Finding the share of Ru replaced by Os that gives TaRu (Imma) a target mean nearest-neighbour distance

We look for the share of Ru replaced by Os at which TaRu (Imma) has a mean nearest-neighbour distance of 2.6868 Å, within 0.0007 Å, using r2SCAN calculations in VASP 6.6.1. Calculations are available only at the following settings: 0, 25, 50, 75 and 100 %.

The search begins at 50 %, with a result of 2.6932 Å. This is too high, and one run does not show which way to go. A second run at 0 % gives 2.6866 Å.

This lies within the tolerance of the target, so the search ends after two runs. An interpolation between the runs gives about 1.5 % for exactly 2.6868 Å.